Dependence of the mean nearest-neighbour distance of KLiTa2O6 (R3) on biaxial strain in the (0001) plane

At what biaxial strain in the (0001) plane does KLiTa2O6 (R3) have a mean nearest-neighbour distance of 2.0082 Å, within 0.0005 Å? Calculations with PBEsol in the unnamed plane-wave code answer this. The data cover the settings -1.5, -0.75, 0, +0.75 and +1.5 % and no others.

The search begins at 0 %, with a result of 2.0107 Å. The value so far is too high. Since stretching a crystal usually moves its atoms apart, the next setting is -1.5 %, on the side this points to. It gives 2.0070 Å. A straight line through the last two runs reaches the target at about -1.01 %. The nearest available setting is -0.75 %, which gives 2.0085 Å. With that, the result lies within the tolerance, and the search stops after three runs.